## Crystals that contain gallium screened for a given mean nearest-neighbour distance

The question was which of 8 crystals that contain gallium would give a mean nearest-neighbour distance of 2.515 Å, with a tolerance of 0.020 Å. Candidates were calculated one after the other with PBEsol+D3(BJ) in SIESTA 5.4.2.

The mean atomic mass of each candidate was already known and is listed below.

| candidate | structure | mean atomic mass (u) |
|---|---|---|
| GaH3NF3 | Aem2 | 18.0 |
| Ga2AsP | P-4m2 | 61.3 |
| Ga2SeS | R3m | 62.6 |
| Al3GaP4 | P-43m | 34.3 |
| Ga2InN3 | Cm | 49.4 |
| Al4GaAs3N2 | I-4m2 | 43.0 |
| AlGa6As5N2 | Cm | 60.6 |
| AlGaIn4As5P | Cm | 80.1 |

Earlier results for crystals that contain gallium showed that those with a higher mean atomic mass mostly had a larger mean nearest-neighbour distance, and this guided the choice of candidates. The search began with GaH3NF3. Its mean nearest-neighbour distance was calculated as 1.470 Å. Because the last result was too low, AlGaIn4As5P, with a higher mean atomic mass of 80.1 u, was calculated next and gave 2.510 Å. This crystal met the requirement, and no further candidates were checked.